Films with (001) faces: search by work function

We search 13 films with (001) faces for one with a work function of 3.7 eV, within 0.1 eV, and calculate each candidate in turn with PBEsol in Quantum ESPRESSO. Earlier calculations give the mean nearest-neighbour distance for every candidate, as the following table shows.

| candidate | crystal structure | film | mean nearest-neighbour distance (Å) |
|---|---|---|---|
| HfPdSi(001) | Pnma | 3.8 Å | 2.47 |
| CoNi2Si6(001) | Immm | 5.7 Å | 2.30 |
| Ti2N(001) | rutile | 6.0 Å | 1.97 |
| Pd(001) | fcc | 21.3 Å | 2.74 |
| Ta3V2C5(001) | Immm | 23.0 Å | 2.14 |
| TaC(001) | rock salt | 11.1 Å | 2.17 |
| Ti4VN5(001) | Immm | 22.2 Å | 2.06 |
| PdSn(001) | Pnma | 12.6 Å | 2.66 |
| VNi2(001) | Immm | 11.3 Å | 2.47 |
| Ti3CN2(001) | I4/mmm | 6.4 Å | 2.07 |
| Zr3CN2(001) | I4/mmm | 20.8 Å | 2.26 |
| ZrN(001) | rock salt | 4.6 Å | 2.22 |
| Ni(001) | fcc | 10.4 Å | 2.42 |

We choose candidates using a trend from earlier results for films with (001) faces: where the mean nearest-neighbour distance is larger, the work function is mostly larger.

First comes Ti4VN5(001), with a result of 3.3 eV. Since the value is too low, we try TaC(001), which has a larger mean nearest-neighbour distance (2.17 Å). It gives 3.7 eV. This crystal meets the target of 3.7 eV, so the search ends after two runs.